The question is at which share of Al replaced by Ga the mean nearest-neighbour distance of Al2TeSe (single layer) reaches 2.5013 Å, within 0.0010 Å. It is answered by PET-OMAD-S calculations in UPET. No settings other than 0, 33.3, 50, 83.3 and 100 % are accessible for the runs.

A starting run at 0 % yields 2.5486 Å. Too high a value was returned by the first run, made at an extreme setting. This left settings on a single side, of which 33.3 % was taken next. It gave 2.5201 Å. The linear estimate from the last two runs is about 55 %. At 50 %, the closest setting available, 2.5126 Å is obtained.

Linear estimation from the last two runs points to about 75 %, so 83.3 % is used as the nearest setting. This yields 2.5048 Å. From a straight line through the last two results, the target is expected near 98 %. The run is made at 100 % and gives 2.4985 Å. Since no setting lies between 83.3 % and 100 %, and neither of their results is within the tolerance of the target, the search stops here. The target of 2.5013 Å is bracketed by the two results. The closest result is 2.4985 Å, at 100 %, and a straight-line estimate gives about 93 % for 2.5013 Å.

For reference, all runs are collected below in the order in which they were made.

| share replaced (%) | mean nearest-neighbour distance (Å) |
|---|---|
| 0 | 2.5486 |
| 33.3 | 2.5201 |
| 50 | 2.5126 |
| 83.3 | 2.5048 |
| 100 | 2.4985 |